Finding the right minimum direct gap among crystals of two elements

Which of these 13 crystals of two elements has a minimum direct gap of 1.4 eV, give or take 0.1 eV? We work through them one by one with rVV10 runs in Quantum ESPRESSO. Each candidate's volume per atom is known from previous calculations and listed below.

| candidate | structure | volume per atom (Å³) |
|---|---|---|
| ZrS2 | CdI2 type | 23.046 |
| Li3Sb | Fm-3m | 17.756 |
| SiGe | zinc blende | 22.057 |
| GeTe | R3m | 29.381 |
| MoTe2 | R3m | 26.812 |
| PbSe | rock salt | 30.294 |
| MgS | P6_3mc | 22.975 |
| SiC | P6_3mc | 10.657 |
| MoS2 | R3m | 18.410 |
| GeP | C2/m | 22.030 |
| AlN | P-6m2 | 12.935 |
| CrSe2 | P6_3/mmc | 19.395 |
| Li3Bi | Fm-3m | 19.140 |

Among crystals of two elements, a larger volume per atom mostly goes with a smaller minimum direct gap in earlier results. We use that to guide the choice. MoTe2 goes first and gives 1.0 eV. Too low, so we chose ZrS2, with a smaller volume per atom of 23.046 Å³. It gives 1.4 eV. That matches 1.4 eV within the tolerance, so this is our crystal.